Selecting the biaxial strain in the (0001) plane for a given mean nearest-neighbour distance in TaAgN2 (R-3m)

The question considered here is which biaxial strain in the (0001) plane brings the mean nearest-neighbour distance of TaAgN2 (R-3m) to 2.091 Å, to within 0.001 Å. It is answered by calculations in VASP 6.6.1 with r2SCAN. Runs were possible at -1, 0, +1 and +2 % only, and the discussion below is confined to these settings.

Beginning at +1 %, the first run returns 2.099 Å.

At 0 %, the calculation gives 2.098 Å. This setting was selected because the preceding value was too high and because stretching a crystal usually moves its atoms apart.

Since the direction was correct but the step too small, the search proceeds further, to -1 %, where the value is 2.091 Å.

This is sufficiently close to the target value of 2.091 Å, and the search ends here.